Which of the crystals of the WC type has the wanted lattice parameter c?

Which of 15 crystals of the WC type has a lattice parameter c of 4.629 Å, within 0.090 Å? We calculate the lattice parameter c for one candidate at a time with MACE-MPA-0 in MACE.

The candidates and their known mean atomic mass are as follows.

| candidate | mean atomic mass (u) |
|---|---|
| HfAl | 103 |
| CrN | 33 |
| TaCu | 122 |
| ScN | 29 |
| LuY | 132 |
| GaN | 42 |
| AgMo | 102 |
| VS | 42 |
| NiPt | 127 |
| CoPd | 83 |
| ZrS | 62 |
| CoRh | 81 |
| MoN | 55 |
| WN | 99 |
| MoSb | 109 |

For crystals of the WC type, a higher mean atomic mass has mostly gone along with a larger lattice parameter c in earlier results. That trend guides which candidate to try.

1. Starting with CoPd, the calculation gives 4.256 Å.
2. Since the result is below the target, the next candidate should have a higher mean atomic mass. We pick WN (99 u), which gives 2.872 Å.
3. Contrary to expectation, WN takes us further from the target. The mean atomic mass is evidently not the whole story, and the search continues. Since the result is below the target, the next candidate should have a higher mean atomic mass. We pick LuY (132 u), which gives 5.592 Å.
4. From a linear estimate based on the last two results, the target lies at a mean atomic mass of about 120 u. Among those left, TaCu is nearest (122 u) and gives 4.594 Å.

So this crystal is the one sought, found in four runs.